## Finding a crystal with a target band gap among crystals that contain indium

This search runs through 14 crystals that contain indium, one rev-vdW-DF2 calculation in Quantum ESPRESSO 7.5 at a time, until a band gap of 0.277 eV, within 0.050 eV, turns up. From earlier calculations, the formation energy of each candidate is known. The values are as follows.

```
candidate   structure  formation energy (eV/atom)
Al3InB2N6          Cm                      -0.771
Ga7InSe8           Cm                      -0.543
InGe2SbS5         R3m                      -0.409
InCuBrCl         Amm2                      -0.574
AlInSe2            Cm                      -0.649
In2AsBr         P-6m2                      -0.246
NbInF8           Amm2                      -2.860
InGeTe3         P-31m                      -0.162
Ga3In5S8           Cm                      -0.636
GaInAsI         P-6m2                      -0.210
GaInS2             Cm                      -0.631
GaInGe2Se5       P3m1                      -0.360
GaInSbN           R3m                      -0.087
ScInPCl          P4mm                      -0.873
```

In earlier results for crystals that contain indium, candidates whose formation energy is higher mostly have a band gap that is smaller. This guides which one the search tries.

The first candidate is Al3InB2N6, and its band gap comes out at 1.003 eV. To bring the value down, we try In2AsBr, with a formation energy of -0.246 eV/atom, which is higher. It returns 0.258 eV. This is the crystal the search is after, found after two runs.